**Biaxial strain in the (100) plane and the minimum direct gap of ZrO2 (P4_2/nmc)**

Calculations with LDA in CP2K 2026.2 were run to find the biaxial strain in the (100) plane that brings the minimum direct gap of ZrO2 (P4_2/nmc) to 3.689 eV, within 0.010 eV. Structural relaxation preceded the calculations and was done with PBE. At present, runs can be set up at -4.5, -3, -1.5 and 0 % only.

A first run at 0 % results in 3.981 eV.
A value that is too high, from a first run at an extreme setting, leaves settings on one side only. Next in line was -3 %, which gave 3.819 eV.
A straight line through the last two runs reaches the target at about -5.4 %. The nearest available setting is -4.5 %, which gives 3.695 eV.
The target of 3.689 eV is met within the tolerance, and no further runs are needed.